## Finding the biaxial strain in the (0001) plane that gives PbSbAsO6 (P312) a chosen minimum direct gap

We want to find the biaxial strain in the (0001) plane at which PbSbAsO6 (P312) has a minimum direct gap of 2.077 eV, with a tolerance of 0.030 eV. To do this, we run PBE calculations in VASP at several settings. The available settings are -1, 0, +1 and +2 %. Any answer therefore has to be one of these values.

To start, we try 0 %, which gives 2.393 eV.

The value is too high so far. Since one result says nothing about the direction, we try a second setting, +1 %, and obtain 2.225 eV.

A linear estimate from the last two runs puts the target at roughly +1.9 %. The nearest setting available is +2 %, and the run there yields 2.057 eV.

The value is within the tolerance, which completes the search after three runs.

For reference, all of these runs are collected in the following table, in the order they were carried out.

```
strain (%),minimum direct gap (eV)
0,2.393
1,2.225
2,2.057
```